Finding the biaxial strain in the (0001) plane that gives Ti2O (CdI2 type) the right volume per atom

This search looks for the biaxial strain in the (0001) plane that brings the volume per atom of Ti2O (CdI2 type) to 12.056 Å³, to within 0.010 Å³, using PBEsol in Quantum ESPRESSO. Runs are available at 0, +0.5, +1 and +1.5 % and at no other settings.

To begin with, a run at 0 % gives 11.903 Å³. So far the result is too low. Physics offers a guide here: stretching a crystal usually gives it more volume. Following that hint, the next run uses +1 % and yields 12.056 Å³. With that, the target of 12.056 Å³ is met within the tolerance, and two runs turned out to be enough.